## Finding the strain along [0001] under uniaxial stress that gives HfTiNbN3 (P-3m1) a wanted density

At which strain along [0001] under uniaxial stress does the density of HfTiNbN3 (P-3m1) reach 9.330 g/cm³, within 0.009 g/cm³? We answer this with r2SCAN calculations in VASP. Keep in mind that runs can be done at -3, -1.5, 0, +1.5 and +3 % and nowhere in between.

Start with 0 %: the result is 9.416 g/cm³. Because stretching a crystal usually lowers its density, a value that is too high points to +3 %. That run gives 9.328 g/cm³. That is close enough to the target of 9.330 g/cm³, and we are done after two runs.